# Finding a match in band gap among crystals that contain magnesium

Here's a search through 15 crystals that contain magnesium for a band gap of 6.620 eV (tolerance 0.200 eV). Each band gap is a PBE0@PBE calculation in GPAW, done one candidate at a time. The crystal structures were relaxed beforehand with a different method, PBEsol. These are the candidates, along with their mean atomic mass, which is already known:

```
candidate,structure,mean atomic mass (u)
MgZnCd2TeSe3,P1,84.9
BaMg2As2,P-3m1,67.2
BaMg2P2,P-3m1,49.6
MgWO4,I4_1/amd,45.4
LiMgAs,half-Heusler,35.4
NaMgF3,cubic perovskite,20.9
Mg2SeS,P3m1,39.9
MgZn4CdO6,C2,41.2
MgZnGe2O6,R3,33.1
Mg2SeS,P-4m2,39.9
MgGa2Se2S2,C2,55.1
MgGeO3,R-3,29.0
Mg2GeSnN4,Pc,37.0
Sr2MgH6,P-3m1,22.8
MgAlGa3CdO8,R3m,35.8
```

For crystals that contain magnesium, earlier results suggest that those with a higher mean atomic mass mostly have a smaller band gap. That helps narrow down which candidate to try.

BaMg2As2 comes first, at 2.382 eV. Too low. Moving to a lower mean atomic mass, the next candidate is MgGeO3 (29.0 u), which gives 6.512 eV. This crystal fits 6.620 eV, which means the search is over after two runs.